### Screening tungsten-doped crystals that contain oxygen by substitution energy

This part of the data set looks for a crystal among 11 tungsten-doped crystals that contain oxygen whose substitution energy is 2.6 eV, to within 0.2 eV. Candidates are calculated one after the other with PBEsol in Quantum ESPRESSO.

Values of the distance to the site's neighbours for all candidates, taken from earlier calculations, appear in the following table.

| candidate | crystal structure | defect | mean distance to neighbours (Å) |
|---|---|---|---|
| MnMoO4 | P2/c | W-doped, cell of 24 atoms | 1.946 |
| NaLiTa2O6 | R3 | W-doped, cell of 40 atoms | 1.941 |
| V2AlAuO7 | C2 | W-doped, cell of 33 atoms | 1.814 |
| TaAlO4 | Cmmm | W-doped, cell of 24 atoms | 1.964 |
| LiIO3 | P6_3 | W-doped, cell of 30 atoms | 1.806 |
| AlInO3 | R3c | W-doped, cell of 40 atoms | 2.101 |
| Zr3O | P6_322 | W-doped, cell of 24 atoms | 2.168 |
| RuO2 | P4_2/mnm | W-doped, cell of 24 atoms | 1.939 |
| MgNb2O6 | P-42_1m | W-doped, cell of 36 atoms | 1.947 |
| Li2HfMoO6 | R3 | W-doped, cell of 40 atoms | 1.926 |
| NbMnO4 | Cmmm | W-doped, cell of 36 atoms | 1.937 |

The choice of candidates followed a trend seen in earlier results for tungsten-doped crystals that contain oxygen, where a larger distance to the site's neighbours mostly comes with a higher substitution energy. The first candidate is W-doped TaAlO4, which gives 2.9 eV. To bring the value down, the search turns to W-doped MgNb2O6, which has a smaller distance to the site's neighbours of 1.947 Å. Its result is 2.7 eV. With this the search ended, since this crystal meets the target of 2.6 eV, after two runs in total.